At which strain along [010] under uniaxial stress does the effective hole mass of TaNbV2O10 (Pm) reach 2.818 mₑ, within 0.030 mₑ? Calculations with PBE in VASP answer this. We can run at -2, -1, 0, +1 and +2 % and at no other setting.

At 0 %, the starting value is 2.693 mₑ.

This falls short of the target, but a single run cannot show the direction. At +2 %, the second run yields 2.478 mₑ.

From a straight line through the last two runs, the estimate is -1.2 %. The run at -1 %, nearest to it, gives 2.800 mₑ.

That is within tolerance, so no further run is needed. The search took three runs.

Every run, listed in the order it was made:

```
strain (%)	hole mass (mₑ)
0	2.693
2	2.478
-1	2.800
```